# Selecting from crystals that contain indium by band gap

Which of 13 crystals that contain indium has a band gap within 0.20 eV of 5.63 eV? Candidates are calculated one by one with PBE0@PBE in GPAW. The crystal structures were relaxed with r2SCAN before these calculations. The candidates and their known mean atomic mass are as follows.

```
candidate	mean atomic mass (u)
AlIn2SbP2 (Imm2)	73.39
Al3Ga2In3As2P6 (P1)	56.28
In2SiF6 (Fm-3m)	41.30
AlIn2P3 (Imm2)	58.26
InPO4 (Pnma)	34.96
GaInO3 (R32)	46.51
Cs2InAgCl6 (Fm-3m)	70.12
Al3Ga2In3P8 (Cm)	50.79
GaInP2 (P-4m2)	61.62
AlIn3As2P2 (Pmm2)	72.90
AlIn2P3 (I-4m2)	58.26
In4TeSe2S (Cm)	97.11
NaInSe2 (R-3m)	73.94
```

The candidates are crystals that contain indium. For such crystals that contain indium, earlier results link a higher mean atomic mass with a smaller band gap in most cases. The choice relies on this link.

The first candidate is Al3Ga2In3As2P6, with a band gap of 2.53 eV. To bring the value up, InPO4 is calculated next, with a lower mean atomic mass of 34.96 u. It yields 5.64 eV. This crystal is the one that was looked for, and the search ends here.